## Search over biaxial strain in the (0001) plane for a chosen minimum direct gap of KAs4IO6 (P6/mmm)

The task is to find the biaxial strain in the (0001) plane at which KAs4IO6 (P6/mmm) has a minimum direct gap of 3.672 eV, to within 0.020 eV. I use HSE06@PBE in GPAW 26.7.0 for the runs. The geometries come from a prior relaxation carried out with PBE. Calculations can be run at 0, +0.5, +1 and +1.5 %, but not at values in between or beyond these.

Starting at +0.5 %, I get 3.769 eV. Too high so far. I need a second point to see the direction, and the run at 0 % gives 3.876 eV. A straight line through the last two runs reaches the target at about +0.95 %. The nearest available setting is +1 %, which gives 3.664 eV. The value is within the tolerance, which completes the search in three runs.

Below is the full list of runs described above, from first to last.

```
strain (%),minimum direct gap (eV)
0.5,3.769
0,3.876
1,3.664
```